I want to find which of 11 point defects in crystals that contain carbon has a defect formation energy of 4.18 eV, within 0.20 eV. I calculate the defect formation energy for one candidate at a time with PBE in Quantum ESPRESSO.

Listing the outward shift of the neighbours of each candidate, taken from calculations done before:

```
candidate   crystal structure                                                                      defect  mean outward shift of neighbours (Å)
Ti4C3N                   R-3m                                                 N vacancy, cell of 31 atoms                                   0.1
SiC                      P3m1                                  Si vacancy (site 1 of 3), cell of 23 atoms                                   0.3
Hf3TaNb2C6              P-3m1                                  Hf vacancy (site 1 of 2), cell of 35 atoms                                   0.1
ZrTaC2                 P4/mmm                                         Ta-on-Zr antisite, cell of 32 atoms                                   0.0
B13C2                    R-3m                     C-on-B antisite (next to 5 B and 1 C), cell of 30 atoms                                   0.0
Si5PbC6                  P3m1                           Pb-on-Si antisite (site 5 of 5), cell of 36 atoms                                   0.3
HfTiC2                   R-3m                                                 C vacancy, cell of 27 atoms                                   0.1
Hf2TiCN2                 P3m1                                                 C vacancy, cell of 23 atoms                                   0.1
ZrHfC2                   R-3m                                         Hf-on-Zr antisite, cell of 28 atoms                                   0.0
Si2GeC                  P-4m2  Ge-on-Si antisite, −1% biaxial strain in the (001) plane, cell of 32 atoms                                   0.1
Ti4ZnSiC2               P-6m2                                  Ti vacancy (site 1 of 2), cell of 31 atoms                                   0.1
```

Previous results for point defects in crystals that contain carbon link a larger outward shift of the neighbours with a higher defect formation energy in most cases, and I choose the next candidate with that in mind. First run: the C vacancy in HfTiC2, with a defect formation energy of 0.91 eV. That falls short, so I went to a larger outward shift of the neighbours with the Si vacancy in SiC (0.3 Å): 4.15 eV. Close enough to 4.18 eV. This is the one.